We seek the strain along [001] under uniaxial stress that brings the transverse strain of CsSnIBr2 (Amm2) to −0.6 %, within 0.1 %, using PET-MAD-S 1.6 calculations in UPET. Only the settings -2, -1, +1 and +2 % are available for calculation.

First run, at +1 %: −0.3 %.

The value is too high. Given that a crystal that is stretched in one direction usually shrinks across it, the appropriate next setting is +2 %. The run with +2 % gives −0.6 %. The result lies within the tolerance around the target −0.6 %. The search stops after two runs.